### Search over strain along [110] under uniaxial stress for a prescribed maximum zone-centre phonon frequency without LO shift of RuSi (CsCl type)

This search determines the strain along [110] under uniaxial stress that brings the maximum zone-centre phonon frequency without LO shift of RuSi (CsCl type) to 241 cm⁻¹, within 3 cm⁻¹. Calculations use PBE and are performed in CP2K. Runs are available only at the following settings: -3, -2, -1 and 0 %.

The first run is made at 0 % and gives 218 cm⁻¹. First run: boundary setting, value too low. Consequently only one direction is open. The next run, with -1 %, returns 242 cm⁻¹. The result agrees with the target of 241 cm⁻¹ within the tolerance. The search is complete after two runs.